**SiGe2Pb (P3m1) and biaxial strain in the (11-20) plane: a step-by-step search for a wanted density**

Here we search for the biaxial strain in the (11-20) plane that brings the density of SiGe2Pb (P3m1) to 5.93 g/cm³, to within 0.01 g/cm³. Each trial is a calculation with MACE-MPA-0 in MACE. Only -3, -2, -1 and 0 % are available as settings for the runs, and any answer must be chosen from among them.

At -3 %, the starting point of the search, the result is 6.12 g/cm³.

With a value that is too high, we can use what physics tells us to pick the next setting. In this case stretching a crystal usually lowers its density, which points toward -1 %, and that setting gives 6.00 g/cm³.

A straight line through the last two runs reaches the target at about +0.2 %. The nearest setting available is 0 %, and it gives 5.93 g/cm³.

This is close enough to 5.93 g/cm³ to count as a match, so no further runs are needed. In total we made three runs.